**Finding the pressure at which LuNbSiGeO8 (I-4m2) reaches a wanted band gap**

We look for the pressure at which LuNbSiGeO8 (I-4m2) has a band gap of 2.89 eV (to within 0.01 eV), using rVV10 in the unnamed plane-wave code. Runs can be performed at 0, 2, 4 and 8 GPa, but not at any intermediate setting.

At 8 GPa, the first result is 2.97 eV. A value that is too high at an end setting leaves only one direction open. Moving that way, we try 2 GPa next and find 2.85 eV.

The last two runs suggest, on a straight line, a setting of about 4.0 GPa. We use 4 GPa and get 2.89 eV. This matches the target of 2.89 eV within the tolerance, so the search ends.